The density of Au (fcc) is to be brought to 18.914 g/cm³, within 0.300 g/cm³, by choosing the share of Au replaced by Pd. Calculations use r2SCAN+rVV10 in the unnamed code. Only the settings 0, 25, 50, 75 and 100 % are available for calculation.

Run 1 is at 100 % and gives 12.027 g/cm³. At the starting setting, which lies at one end of the range, the value came out too low. All remaining candidates lie on one side of this setting. Of these, 75 % was run next. Its result is 13.995 g/cm³.

A larger step in the same direction is needed. The run at 50 % gives 15.843 g/cm³. A linear estimate gives about 8 %. The nearest setting that can be used is 0 %. It gives 19.007 g/cm³. The target is met within the tolerance. The search ends with this run.